## Crystals that contain carbon screened for a given elastic constant C11

The elastic constant C11 was to come to 213 GPa, within 10 GPa, for one of 12 crystals that contain carbon. The candidates were calculated singly with PET-OMAD-S in UPET 0.3.1.

The candidates, with their volume per atom from earlier calculations, were as follows.

```
candidate  structure  volume per atom (Å³)
W2SiC           R-3m                  12.5
AlW2C           R-3m                  13.1
YC2           I4/mmm                  13.5
Ta4VC5          R-3m                  10.5
SrHfB4C4        P4/m                   9.8
Ta2SiC        P4/mmm                  13.8
TiTa3C4       P4/mmm                  10.7
Si4PbC5         P3m1                  11.7
Ta2Nb2C3         R3m                  12.2
Ti2MoCN2      I4/mmm                   9.6
NbAlC2        P6_3mc                  13.0
VMoC2           R-3m                   9.5
```

Earlier results for crystals that contain carbon showed that those with a larger volume per atom mostly had a lower elastic constant C11. This guided the choice of candidates. The search began with Ta4VC5, which gave 513 GPa. Too high, so the search moved to a larger volume per atom, choosing YC2 at 13.5 Å³. It gave 188 GPa. By a straight line through the last two points, the target lay at a volume per atom of about 13.3 Å³. Among the remaining candidates AlW2C was nearest (13.1 Å³) and gave 210 GPa. Its result matched 213 GPa within the tolerance, which made it the crystal looked for.